I looked for a crystal among 13 crystals with the fcc structure whose elastic constant C11 is 285 GPa, allowing 20 GPa either way, using PET-OMat-S in UPET 0.3.1 on one candidate at a time.

For reference, here is the volume per atom of every candidate from earlier calculations.

| candidate | volume per atom (Å³) |
|---|---|
| Pd | 15.33 |
| Pt | 15.63 |
| Si | 14.63 |
| Sn | 28.00 |
| K | 73.61 |
| Ni | 10.76 |
| Re | 15.11 |
| Bi | 31.18 |
| Cs | 116.38 |
| Hf | 22.40 |
| Ge | 19.32 |
| Ir | 14.52 |
| Sb | 27.39 |

Among crystals with the fcc structure, a larger volume per atom has mostly gone with a lower elastic constant C11 in earlier results, so I let that guide which candidate to try.

Starting with Ge, I obtain an elastic constant C11 of 98 GPa. The value falls short, so the next candidate is Ni, with the smaller volume per atom of 10.76 Å³. I get 284 GPa. I stopped here, since this crystal fits the target of 285 GPa.